### A search of crystals that contain magnesium by band gap

There are 14 crystals that contain magnesium to choose from. The target is a band gap of 5.067 eV, with a tolerance of 0.200 eV. The candidates are calculated one after another with TPSS in VASP 6.6.1. The atomic positions and cells were relaxed with PBEsol beforehand.

The table below shows the known mean atomic mass of each candidate.

| candidate | structure | mean atomic mass (u) |
|---|---|---|
| Sr2MgWO6 | I4/m | 47.9 |
| MgHfAl4N6 | Cm | 32.9 |
| MgCd5S6 | P3m1 | 64.9 |
| MgZn2CdO4 | Pm | 41.4 |
| Mg2SiO4 | Pnma | 20.1 |
| MgIn2Si2 | P4mm | 62.0 |
| MgTiS3 | R-3 | 33.7 |
| MgMoO4 | I4_1/amd | 30.7 |
| Mg2ZnHgTe2S2 | Cm | 79.2 |
| Mg2Cu3O5 | I-4m2 | 31.9 |
| MgGeO3 | C2/m | 29.0 |
| Mg3Cd2Te2Se3 | R3m | 79.0 |
| LaMg2 | P6_3/mmc | 62.5 |
| Mg2CdCu3Sb4 | P-42m | 83.9 |

Earlier results for crystals that contain magnesium show a trend. Those with a higher mean atomic mass mostly have a smaller band gap. We use this to guide the choice.

The first crystal to be calculated is MgTiS3. It gives 0.881 eV. Since the value is too low, the search moves to a lower mean atomic mass. The next candidate is Mg2SiO4, with 20.1 u. It gives 4.941 eV. The target of 5.067 eV is met within the tolerance. The search over crystals took two runs.